### Finding the thickness of a film with (110) faces that gives RuSi (CsCl type) a chosen density of states near the Fermi level

The aim is to find the thickness of a film with (110) faces for which RuSi (CsCl type) has a density of states near the Fermi level of 0.791 states/eV per atom, with a tolerance of 0.020 states/eV per atom. Each run is a calculation with PBE in VASP 6.6.1. Calculations are available only at the following settings: 4.2, 6.2, 8.3 and 10.4 Å.

The search begins with a run at 8.3 Å. The result is 0.432 states/eV per atom. The result is below the target. A single run does not tell us the direction, so a second one follows at 6.2 Å, giving 0.536 states/eV per atom. The last step went the right way but not far enough, so the next run is at 4.2 Å, further on. It gives 0.781 states/eV per atom. This meets the target within the tolerance. In total the search took three runs.